## Screening crystals that contain sulfur by maximum atomic spin moment

This memo tracks a search through 9 crystals that contain sulfur for a maximum atomic spin moment of 1.153 μB, within 0.040 μB. Each candidate is run separately with LDA in GPAW with local orbitals. All structures used here come from an earlier relaxation with PBE+D3(BJ).

Earlier calculations give the following density of states near the Fermi level for each candidate.

| candidate | DOS within 0.2 eV of the Fermi level (states/eV per atom) |
|---|---|
| VSn2Se3S3 (P3m1) | 0.276 |
| VBiS4 (P-6m2) | 0.898 |
| VPtS4 (P2/m) | 0.426 |
| VWSe2S2 (P-6m2) | 0.411 |
| VSeS (P-6m2) | 1.022 |
| TiVTe2S2 (P3m1) | 0.682 |
| VMoTe2S2 (P3m1) | 0.429 |
| VWTe2S2 (P3m1) | 0.435 |
| VMoS4 (P-6m2) | 0.514 |

Earlier work on crystals that contain sulfur gives a useful rule of thumb: higher density of states near the Fermi level, mostly smaller maximum atomic spin moment. That is what steers the next pick. We start with VMoS4. Its maximum atomic spin moment is 0.003 μB. That is too low, so we move to a crystal with a lower density of states near the Fermi level: VWSe2S2, at 0.411 states/eV per atom. It gives 0.510 μB. A straight line through the last two results puts the target at a density of states near the Fermi level of about 0.280 states/eV per atom. Of the crystals left, VSn2Se3S3 comes nearest, at 0.276 states/eV per atom, and it gives 1.126 μB. The search is done, since this crystal is the match. Total: three runs.